**Finding the thickness of a film with (001) faces that gives MgO (rock salt) a target minimum direct gap**

Target: a minimum direct gap of 3.74 eV for MgO (rock salt), within 0.01 eV. The thickness of a film with (001) faces is varied. Runs use PBE in Quantum ESPRESSO. The crystal structures come from an earlier relaxation with PBEsol. Runs are available only at 4.2, 8.4, 12.6 and 16.8 Å.

The first run is at 12.6 Å. It gives 3.71 eV. Too low. A second run at 8.4 Å shows which way to go. It gives 3.63 eV. The last step moved away from the target. A run on the other side, at 16.8 Å, gives 3.74 eV. That is close enough to 3.74 eV. Search done after three runs.

The runs above are collected in the following table, oldest first.

\begin{tabular}{lr}
\hline
thickness (Å) & minimum direct gap (eV) \\
\hline
12.6 & 3.71 \\
8.4 & 3.63 \\
16.8 & 3.74 \\
\hline
\end{tabular}